Target in-plane stress of Al7As5P2 (R3m): scan over biaxial strain in the (0001) plane

Calculations with PBE in VASP were run for Al7As5P2 (R3m) to find the biaxial strain in the (0001) plane giving an in-plane stress of -0.8 GPa, within 0.2 GPa. Calculations were possible only at -1, -0.5, +0.5 and +1 %, so the search was restricted to these settings.

The search began with a run at +0.5 % and a result of 0.8 GPa. The next setting followed from physics: more stretching needs more tensile stress. As the value was too high, we ran -0.5 %, which gave -0.8 GPa. With this result inside the tolerance, the search was complete after two runs.